Which of the crystals of four elements has the elastic constant C33 we want?

Which of these 11 crystals of four elements has an elastic constant C33 of 463 GPa, within 9 GPa? We calculate the elastic constant C33 for one candidate at a time, using PET-OMAD-S in UPET.

From earlier calculations we already know the volume per atom of each candidate. Here they are:

| candidate | structure | volume per atom (Å³) |
|---|---|---|
| ScAl2GaN4 | P3m1 | 11.59 |
| CdHg5Te3S3 | P3m1 | 29.78 |
| In4SbAs2P | R3m | 29.00 |
| YScAl2As4 | R-3m | 19.94 |
| CdHgTeSe | R3m | 31.37 |
| Cs2ScTlCl6 | P4/mmm | 32.22 |
| Nb6WC2O5 | P3m1 | 11.77 |
| Ta2VMoC4 | R-3m | 10.22 |
| Y2Sc3GaN6 | R3 | 14.05 |
| GaIn2SbN2 | P3m1 | 18.57 |
| Li2ZnSnS4 | I-42m | 20.73 |

Earlier results for crystals of four elements show that those with a larger volume per atom mostly have a lower elastic constant C33. We use this to guide our choice.

The first candidate is GaIn2SbN2, which gives 90 GPa. Too low. So we look for a smaller volume per atom and choose Ta2VMoC4, at 10.22 Å³. Its result is 462 GPa. This crystal matches the target of 463 GPa, so we are done after two runs.